The task is to find, among 12 crystals of space group R3, one whose band gap equals 3.29 eV to within 0.10 eV. Candidates are calculated one after another with LDA, using GPAW. Before these calculations, the structures were relaxed with a different method, PBE. For each candidate, the mean atomic mass is available in advance, as shown here.

| candidate | mean atomic mass (u) |
|---|---|
| Li2TiMoO6 | 25 |
| ScGa2InO6 | 40 |
| Mg2ZrSiO6 | 26 |
| Mg2GeSnO6 | 34 |
| Mg2TiSiO6 | 22 |
| NaLiTa2O6 | 49 |
| LuAl2BiO6 | 53 |
| Li2ZrMoO6 | 30 |
| Mg2HfSiO6 | 35 |
| Ru4Si3Ge | 70 |
| Sc2AlBiO6 | 42 |
| Na2Ta2S3O3 | 55 |

Previous results for crystals of space group R3 reveal that the mean atomic mass and the band gap tend to move in opposite directions, those with a higher mean atomic mass mostly having a smaller band gap. This helps to narrow the search. Beginning with Mg2HfSiO6, the band gap is found to be 4.68 eV. The last result lies above the target, which points to a crystal with a higher mean atomic mass. NaLiTa2O6, at 49 u, produces 3.23 eV. With this value close to 3.29 eV, the search has found its crystal after two runs.